Finding the pressure that gives SiGe2Sn (Pmm2) a target change in volume per atom

At which pressure does the change in volume per atom of SiGe2Sn (Pmm2) reach -4.13 %, within 0.30 %? We answer this with PBE calculations in GPAW 26.7.0. We can only run the calculation at the following settings: 1, 2, 3 and 4 GPa.

At 1 GPa, the starting point, the result is -1.76 %.
The first run used a setting at one end of the range, and its value came out too high. That leaves only settings on one side, so the next run uses 2 GPa, which gives -3.28 %.
Fitting a straight line through the last two results gives about 2.6 GPa. The next run is at 3 GPa, as close as we can get, and it gives -4.68 %.
Here the search ends without a match. The results for 2 GPa and 3 GPa lie on either side of -4.13 %, and both are outside the tolerance. The better of the two is 3 GPa, at -4.68 %. Linear interpolation puts the target at about 2.6 GPa.